Share of Ca replaced by Sr as a control on the lattice parameter a of Ca2ZnN2 (I4/mmm)

Goal: a lattice parameter a of 3.6533 Å for Ca2ZnN2 (I4/mmm), within 0.0100 Å, by choice of share of Ca replaced by Sr. The runs are done with LDA in GPAW 26.7.0. The choice of settings is limited to 0, 25, 50, 75 and 100 %.

Starting at 25 % gives 3.5868 Å. This is too low, and one run does not show which way to go. A second run at 75 % gives 3.7235 Å. From the last two runs, a linear estimate gives roughly 49 %. The nearest setting is 50 %, with a result of 3.6550 Å. The deviation from the target of 3.6533 Å is within the tolerance, so no further runs are needed.

The following table summarizes every run in the order in which it was performed.

```
share replaced (%)   a (Å)
25                  3.5868
75                  3.7235
50                  3.6550
```